The maximum gap near the Fermi level of indium-doped crystals and the search for a target value

Among 9 indium-doped crystals, the aim was to find one with a maximum gap near the Fermi level of 0.632 eV, within 0.100 eV. Each candidate was calculated separately with PBEsol in GPAW 26.7.0. Earlier calculations had given the distance to the site's neighbours for each candidate, as shown in the following table.

```
candidate  crystal structure                      defect  mean distance to neighbours (Å)
CdSnF6                   R-3  In-doped, cell of 32 atoms                            2.135
ZnSe                  P6_3mc  In-doped, cell of 36 atoms                            2.676
TiSiC2                P6_3mc  In-doped, cell of 32 atoms                            2.165
ZnGeN2                  R-3m  In-doped, cell of 28 atoms                            2.246
ZrHfGe2O8              I-4m2  In-doped, cell of 36 atoms                            1.965
CdSe             zinc blende  In-doped, cell of 32 atoms                            2.695
ZnCd3Se4                P3m1  In-doped, cell of 32 atoms                            2.646
MgCdTeS                  R3m  In-doped, cell of 28 atoms                            2.692
Si4GeC5                  I-4  In-doped, cell of 40 atoms                            2.150
```

For indium-doped crystals, earlier results had shown that a larger distance to the site's neighbours mostly went with a smaller maximum gap near the Fermi level. The next candidate was chosen with this in mind.

1. The first calculation was for In-doped TiSiC2, and the result was 0.958 eV.
2. Because the result was too high, the search turned to a larger distance to the site's neighbours. In-doped ZnGeN2, with a distance to the site's neighbours of 2.246 Å, gave 0.574 eV.

This identified the crystal that had been sought, so no more candidates were checked.